Finding the pressure at which GaCuSe2 (I-42d) attains a chosen band gap

Using PBEsol in GPAW 26.7.0, I searched for the pressure at which the calculated band gap of GaCuSe2 (I-42d) equals 0.48 eV to within 0.02 eV. Calculations can be carried out only at the following settings: 0, 2, 4 and 6 GPa.

The first run, at 0 GPa, gave 0.15 eV. My first run, at an end of the range of settings, fell short of the target. With every remaining setting on one side of it, I continued with 2 GPa and obtained 0.26 eV.

A straight line through the last two runs reaches the target at about 6.0 GPa. The nearest available setting is 6 GPa, which gave 0.47 eV. With this value inside the tolerance, I stopped the search after three runs in total.